r2SCAN calculations in the unnamed plane-wave code, one candidate at a time, are used to find which of 14 crystals of space group P4/mmm has a maximum zone-centre phonon frequency without LO shift of 121 cm⁻¹ to within 20 cm⁻¹.

Earlier calculations give the volume per atom of each candidate:

| candidate | volume per atom (Å³) |
|---|---|
| AlCu2W | 13.09 |
| NiW | 13.08 |
| ZrTaGe2 | 19.01 |
| ScAl2InN4 | 10.37 |
| FeNiPt2 | 13.53 |
| KLaSn2O6 | 13.38 |
| Nb5Co4W | 14.61 |
| Cu2AgIr | 13.48 |
| CuIr | 13.06 |
| ScNbSn2O6 | 13.27 |
| La2TlCdAg4 | 23.57 |
| TaNbAg2 | 17.30 |
| CaCuO2 | 11.62 |
| TaAl4W | 15.71 |

The choice of candidates follows a trend seen earlier for crystals of space group P4/mmm. Those with a larger volume per atom mostly have a lower maximum zone-centre phonon frequency without LO shift.

CuIr is calculated first and gives 246 cm⁻¹.

The result is too high. Moving to a larger volume per atom, Nb5Co4W at 14.61 Å³ gives 255 cm⁻¹.

The rule of thumb fails for Nb5Co4W: its result moved away from the target. So volume per atom is not the only factor. The search goes on. To bring the value down, TaNbAg2 is chosen for its larger volume per atom (17.30 Å³). Result: 194 cm⁻¹.

A straight line through the last two results puts the target at a volume per atom of about 20.52 Å³. Nearest remaining: ZrTaGe2 (19.01 Å³), which gives 286 cm⁻¹.

The result for ZrTaGe2 moved away from the target, against the rule of thumb. Volume per atom is not all that counts. The search continues. To bring the value down, La2TlCdAg4 is chosen for its larger volume per atom (23.57 Å³). Result: 135 cm⁻¹.

This crystal is the one that was looked for, and the search ends.